# Finding the biaxial strain in the (010) plane that gives MnFeNiPt (Pmmm) the wanted density

To find out at which biaxial strain in the (010) plane the density of MnFeNiPt (Pmmm) equals 11.395 g/cm³ within 0.008 g/cm³, a series of PBE runs was made in VASP. Keep in mind that results exist only at 0, +0.8, +1.6 and +2.4 %.

Starting at 0 %, we get 11.551 g/cm³. So far the result is too high. We know that stretching a crystal usually lowers its density, so the search moves to +0.8 %. That run gives 11.499 g/cm³. Drawing a straight line through the last two results puts the target near +2.40 %. The nearest setting we can use is +2.4 %, with a result of 11.398 g/cm³. This lands within the tolerance around the target of 11.395 g/cm³, so no further runs are needed.